### Looking through crystals of space group R-3c for a set band gap

Among 10 crystals of space group R-3c, we look for a band gap of 1.376 eV, within 0.200 eV. Calculations with PBEsol in GPAW 26.7.0 handle one candidate at a time. A separate method, PBE, was used to relax the structures first. For every candidate, the mean atomic mass is already known:

```
candidate,mean atomic mass (u)
Sr3MgPtO6,52.6
NbAl5,38.0
AlF3,21.0
In2Se3,93.3
LaGaSe3,89.1
InF3,43.0
CoCO3,23.8
CdCO3,34.5
In2S3,65.2
LuCrO3,55.0
```

Earlier results for crystals of space group R-3c show a pattern. Those with a higher mean atomic mass mostly have a smaller band gap. That helps steer the search. Starting with In2S3, we get 0.145 eV. This is below the target. A candidate with a lower mean atomic mass should help, and Sr3MgPtO6 has one, at 52.6 u. Its result is 2.537 eV. A straight line through the last two results puts the target at a mean atomic mass of about 58.7 u. Of the candidates left, LuCrO3 comes nearest, at 55.0 u. It gives 1.476 eV. That makes this crystal the answer. It took three runs to find it.